Search for a given density among crystals of space group P-3m1 that contain oxygen

For 9 crystals of space group P-3m1 that contain oxygen, the density is calculated successively with CHGNet 0.3.0+D3(BJ) in the chgnet package until one is found with a value of 7.2 g/cm³, within 0.2 g/cm³. The following table lists the candidates together with their mean atomic mass, which is already known.

| candidate | mean atomic mass (u) |
|---|---|
| Ce2SnO6 | 54.99 |
| Ce2HfO6 | 61.64 |
| Mg2H2O3 | 14.09 |
| Ce2ZrO6 | 51.94 |
| Gd2O3 | 72.50 |
| Ce2TiO6 | 47.12 |
| La2O3 | 65.16 |
| CaH2O2 | 14.82 |
| Sr2NiPtO6 | 52.50 |

Earlier results for crystals of space group P-3m1 that contain oxygen show that those with a higher mean atomic mass mostly have a higher density, and this tendency guides the choice of candidates. The first candidate is Gd2O3, and its density comes out at 8.5 g/cm³. The value lies above the target. The next candidate is therefore Ce2HfO6, with a lower mean atomic mass of 61.64 u, and its calculation yields 8.2 g/cm³. This result is too high, so a crystal with a lower mean atomic mass is taken next: Ce2ZrO6, whose mean atomic mass is 51.94 u. It gives 6.8 g/cm³. Joining the last two results by a straight line indicates a mean atomic mass of roughly 54.71 u for the target. The nearest remaining candidate is Ce2SnO6 (54.99 u), which gives 7.2 g/cm³. Accordingly, this is the crystal sought, and no further candidates need to be examined.